# Finding the biaxial strain in the (0001) plane at which Si4Ge5Sn (R3m) has the desired volume per atom

Calculations with PBEsol, run in VASP, are used to find the biaxial strain in the (0001) plane that gives Si4Ge5Sn (R3m) a volume per atom of 23.240 Å³ within 0.070 Å³. Runs may be made at -2, -1, 0, +1 and +2 %. No other settings are possible.

The initial run at 0 % gives a value of 22.564 Å³.

It is known that stretching a crystal usually gives it more volume. With the current value too low, this points to +1 % as the next setting, which gives 22.915 Å³.

Drawing a straight line through the last two results places the target at about +1.9 %. The run is made at +2 %, the nearest setting, and gives 23.280 Å³.

Since this is within the tolerance, the search is closed, having taken three runs in total.

The table below records each run in the order performed.

| strain (%) | volume per atom (Å³) |
|---|---|
| 0 | 22.564 |
| 1 | 22.915 |
| 2 | 23.280 |